Target: a density of 7.337 g/cm³ (tolerance 0.080 g/cm³) for W3MoS8 (Imm2), adjusted through the share of S replaced by O. Method: PBE+D3(BJ), the unnamed code. The computed settings are restricted to 0, 25, 50, 75 and 100 %.

The search starts at 75 %, with a result of 8.380 g/cm³.

Since the result exceeds the target and one run does not indicate the direction, a second calculation was made at 50 %. It yields 7.906 g/cm³.

The last two results, connected by a straight line, meet the target at about 20 %. At 25 %, the closest available setting, the result is 7.391 g/cm³.

With this result inside the tolerance, the search is complete. It required three runs.